Using PBE+SOC in GPAW, the band gap of 12 crystals that contain phosphorus is calculated one at a time until one comes to 1.564 eV, within 0.060 eV. The relaxation of the structures was done separately, with PBEsol, before these calculations. Below, each candidate is listed with its mean atomic mass, which was known beforehand.

```
candidate	mean atomic mass (u)
GaP (zinc blende)	50.3
TaP (WC type)	106.0
Ga2SbP3 (I-4m2)	59.0
Ga4InSb2P3 (Cm)	73.0
AlInAsP (Pmm2)	61.9
AlGa2P3 (Cm)	43.2
Ta2AsP (Imm2)	116.9
BaPCl (Cc)	67.9
GaInAsP (P-4m2)	72.6
GaIn2P3 (I-4m2)	65.4
In3SbP2 (I-4m2)	88.0
TaNbAsP (Imm2)	94.9
```

Among crystals that contain phosphorus, a higher mean atomic mass has mostly gone with a smaller band gap in earlier results. That helped decide which candidate to try.

The first candidate was BaPCl, with a band gap of 0.645 eV. The value is too low, so the next choice was AlGa2P3, whose mean atomic mass is lower at 43.2 u. It came out at 1.581 eV. That matches the target of 1.564 eV within the tolerance, so this is the crystal I was looking for. It took two runs to find it.